The biaxial strain in the (0001) plane at which the volume per atom of Ta2W2Te3Se5 (P3m1) equals 24.674 Å³ within 0.080 Å³ is sought. Calculations are carried out with rev-vdW-DF2 in VASP 6.6.1. The available settings are limited to 0, +1.5, +3 and +4.5 %, and no runs are possible at other values.

The first run is made at 0 % and gives 23.066 Å³. So far the result is too low. It is known that stretching a crystal usually gives it more volume. The search is therefore moved to +1.5 %, and 23.617 Å³ is obtained.

A linear estimate places the target at about +4.4 %. Since +4.5 % is the nearest setting available, the next run is made there, with a result of 24.676 Å³. This is within the tolerance around the target of 24.674 Å³, and the search is ended after three runs.